### Finding a target formation energy among crystals that contain zirconium

The aim is to find, among 8 crystals that contain zirconium, one with a formation energy of -1.03 eV/atom (tolerance 0.07 eV/atom). Each candidate is calculated in turn with OFR2 in VASP.

Known beforehand for each candidate is its mean atomic mass:

```
candidate          mean atomic mass (u)
ZrHfNb2N4 (P3m1)                   63.9
Zr2TiZn (P4/mmm)                   73.9
Ba2ZrTiO6 (Fm-3m)                  51.0
ZrHfTi2N4 (Pmm2)                   52.7
Zr5C2N3 (P-6m2)                    52.2
Zr2TiAl (P4/mmm)                   64.3
ZrTe (WC type)                    109.4
Zr2TiIn (P4/mmm)                   86.3
```

The choice is guided by earlier results for crystals that contain zirconium, where a higher mean atomic mass mostly came with a higher formation energy.

The first run, for Ba2ZrTiO6, gives -3.37 eV/atom. Below target, so the next candidate has a higher mean atomic mass: ZrTe at 109.4 u. It gives -1.02 eV/atom. This crystal meets the target within the tolerance. Total: two runs.